The target is a mean nearest-neighbour distance of 2.659 Å for Se (C2/m), within 0.001 Å. The setting to vary is the pressure. Each run uses PBE in GPAW 26.7.0. The search is limited to the settings 0, 1.5, 3, 4.5 and 6 GPa.

At 0 GPa, the first run yields 2.678 Å. The value so far is too high. We know that pressure usually brings the atoms closer together. The next setting is therefore 1.5 GPa. It gives 2.672 Å. A linear estimate puts the target at about 4.8 GPa. The closest setting we can use is 4.5 GPa. This yields 2.658 Å. This is within the tolerance. The search ends.